# Finding the share of Cs replaced by Rb that gives Cs2LiInCl6 (R-3m) a chosen density

The aim is to find the share of Cs replaced by Rb at which the density of Cs2LiInCl6 (R-3m) reaches 3.032 g/cm³, within 0.020 g/cm³. Calculations with SevenNet-0 in SevenNet answer this. The search is restricted to 0, 25, 50, 75 and 100 %, since runs are possible at these settings alone.

A first calculation is made at 75 %. It yields 3.085 g/cm³.

Since the value is too high and one run gives no direction, the next run is at 50 %. It yields 3.177 g/cm³.

A linear estimate from the last two results points to about 89 %. The run at 100 %, the closest available setting, gives 2.991 g/cm³.

The target of 3.032 g/cm³ is not reached within the tolerance by any available setting. It lies between the results for 75 % and 100 %, which are neighbours in the range. The result for 100 % is nearer, at 2.991 g/cm³. A linear estimate puts the target at about 89 %.

The table that follows records each run in the sequence in which it was performed.

| share replaced (%) | density (g/cm³) |
|---|---|
| 75 | 3.085 |
| 50 | 3.177 |
| 100 | 2.991 |